Using SIESTA with PBE, we vary the biaxial strain in the (0001) plane for Sb (R-3m) until its mean nearest-neighbour distance comes to 2.987 Å, within 0.002 Å. Only the settings 0, +1.2, +2.4 and +3.6 % can be computed, and the search is restricted to them.

The first run, at 0 %, gives 2.971 Å. Setting +1.2 % is tried next and gives 2.987 Å. The choice follows from the last result being too low, since stretching a crystal usually moves its atoms apart. With this, the target is met and the search is complete.